The question is which biaxial strain in the (001) plane gives ZrC (rock salt) a density of 6.528 g/cm³, to within 0.020 g/cm³. I answered it with rev-vdW-DF2 calculations in CP2K. Runs are only available at 0, +0.75, +1.5 and +2.25 %.

First run at 0 %, result 6.650 g/cm³. Since stretching a crystal usually lowers its density and the value so far is too high, +0.75 % is the next setting to try. It gives 6.573 g/cm³. A straight line through the last two runs reaches the target at about +1.19 %. The nearest available setting is +1.5 %, which gives 6.496 g/cm³. No setting reaches 6.528 g/cm³ within the tolerance. +0.75 % and +1.5 % are neighbours and bracket it, but both miss. The closest is +1.5 % with 6.496 g/cm³, and a straight line between the two results crosses 6.528 g/cm³ at about +1.19 %.